Exercise: at which biaxial strain in the (110) plane does the volume per atom of Na2O (antifluorite) reach 14.858 Å³, within 0.020 Å³? Calculations with PET-OMat-S in UPET 0.3.1 answer this. Only the settings 0, +0.8, +1.6 and +2.4 % can be used for runs.

Run 1, at 0 %, gives 14.550 Å³. The value is too low. We know that stretching a crystal usually gives it more volume, so +0.8 % is the setting to try, and it yields 14.708 Å³. By a straight line through the last two runs, the target lies at about +1.56 %. Running +1.6 %, the closest available, yields 14.870 Å³. This is within the tolerance, and the search stops here, after three runs.